**RuMoN (I-4m2): pressure required for a given mean nearest-neighbour distance**

The question was at which pressure the mean nearest-neighbour distance of RuMoN (I-4m2) would be 2.0585 Å, with a tolerance of 0.0009 Å. It was answered by runs with PET-OMat-S in UPET. Calculations could be carried out only at 0, 4, 8 and 12 GPa.

The search began at 0 GPa, where the calculation gave 2.0657 Å. It was known that pressure usually brings the atoms closer together. As the value was too high, 4 GPa was chosen next, and it gave 2.0589 Å. This was within the tolerance, and the search ended.